For MgMnO2 (P2_1/m), the shear strain between [100] and [010] that gives a mean nearest-neighbour distance of 2.1560 Å, within 0.0004 Å, is sought here with PET-OMat-S in UPET 0.3.1. The accessible settings are limited to 0, +0.75, +1.5 and +2.25 %, and no intermediate values can be run.

A first run at 0 % yields 2.1585 Å.

With the first run at the end of the available range and its result too high, all remaining candidates lie on one side. +1.5 % is tried next and gives 2.1537 Å.

The last two runs, joined by a straight line, put the target near +0.78 %. +0.75 % is the closest available setting and gives 2.1562 Å.

Here the result falls within the tolerance, which concludes the search.